## Searching among crystals of four elements for a given transverse speed of sound

Among 13 crystals of four elements, we look for one whose transverse speed of sound is 2.948 km/s, allowing 0.070 km/s. Each candidate's transverse speed of sound is calculated in turn using SevenNet-l3i5 in SevenNet 0.13.0.

The following table gives the volume per atom of every candidate, as found in earlier calculations.

```
candidate     structure  volume per atom (Å³)
Al4Co3Ni2Ru3       P2/m                  12.3
SiGeAs2O             Cc                  21.0
Ni2PtSi4Ge         P2/m                  14.6
CaLaRu2O6         Fm-3m                  12.4
CoNi2RuB4            Pm                   8.6
Ba2Sc2As2C        P-6m2                  26.9
Sr3LiNbO6          R-3c                  14.6
Lu6AlGaO12          R-3                  12.7
ZnCdHgTe3          Imm2                  34.2
HfTiN2O              Cc                  11.7
InPtRuSb             Cm                  19.6
LuNbSi2O8         I-4m2                  11.1
CsLuSeS          P2_1/m                  30.0
```

For crystals of four elements, earlier results indicate that the volume per atom and the transverse speed of sound mostly move in opposite directions, with a larger volume per atom going with a lower transverse speed of sound. We let this guide the search. CsLuSeS is calculated first, and its transverse speed of sound is 1.951 km/s. That is too low, so the next candidate should have a smaller volume per atom: InPtRuSb, with 19.6 Å³, which gives 1.498 km/s. The result for InPtRuSb moved away from the target, against the rule of thumb, so the volume per atom is not all that counts. The search continues nonetheless. Since the result is below the target, we turn to a crystal with a smaller volume per atom, namely CoNi2RuB4 (8.6 Å³). It gives 2.982 km/s. The search is thus finished after three runs, since this crystal is the one we set out to find.